What pressure gives LaTaCd2N4 (I-4m2) a mean nearest-neighbour distance of 2.1878 Å, within 0.0020 Å? PBEsol calculations in VASP provide the answer. Calculations are available only at 0, 3, 6 and 12 GPa.

The first run, at 12 GPa, gives 2.1729 Å.

The value so far is too low. Since pressure usually brings the atoms closer together, the next setting is 3 GPa, which gives 2.1971 Å.

A linear estimate from the last two runs puts the target near 6.5 GPa. The closest available setting is 6 GPa, which gives 2.1883 Å.

This is within the tolerance, so the search ends after three runs.